Here is how I looked for the thickness of a film with (110) faces that brings the density of states near the Fermi level of MnNiAs (half-Heusler) to 0.41 states/eV per atom, within 0.01 states/eV per atom. All runs used PBE in GPAW 26.7.0. For the setting itself, the options are limited to 4, 6, 8 and 10 Å.

The first run, at 4 Å, gave 0.67 states/eV per atom.
After the first result came back too high at an end of the range, the search could only go one way. 6 Å was next in line and returned 0.47 states/eV per atom.
Still short of the target after a step the right way, I tried 8 Å, which gave 0.41 states/eV per atom.
Since that falls inside the tolerance, no further runs were needed. In total it took three runs.